Calculations in SIESTA 5.4.2 with AM05 are used here. They should find the biaxial strain in the (100) plane at which VPb2SbO6 (Amm2) reaches a minimum direct gap of 1.709 eV, within 0.006 eV. All structures come from an earlier relaxation with PBE. Only a limited set of settings is available. It consists of 0, +0.75, +1.5 and +2.25 %.

We start at 0 %. The result is 1.626 eV.

Because the first run sat at the end of the range and came out too low, only one side can be searched. +0.75 % is tried next. It yields 1.669 eV.

By a straight line through the last two points, the target lies at about +1.45 %. The run at +1.5 %, the nearest setting, gives 1.707 eV.

This is within the tolerance. The search ends.